At which pressure does the density of Ag (hcp) come to 11.27 g/cm³, within 0.02 g/cm³? Calculations with LDA, performed in SIESTA, are used to answer this. Only the following settings can be evaluated: 0, 1.5, 3 and 4.5 GPa.

An initial run is made at 0 GPa and gives 11.21 g/cm³. The value so far is too low. Since pressure raises the density, the next run uses 3 GPa, which gives 11.40 g/cm³.

The linear estimate based on the last two runs is approximately 0.9 GPa. The closest setting that can be used is 1.5 GPa, and it yields 11.31 g/cm³. The search ends without a setting that satisfies the tolerance. Between the adjacent settings 0 GPa and 1.5 GPa the result crosses 11.27 g/cm³, but neither value is close enough. Of the two, 1.5 GPa comes closest with 11.31 g/cm³. Interpolating linearly, the target would be reached at about 0.9 GPa.

The following table records all runs described above, in chronological order.

| pressure (GPa) | density (g/cm³) |
|---|---|
| 0 | 11.21 |
| 3 | 11.40 |
| 1.5 | 11.31 |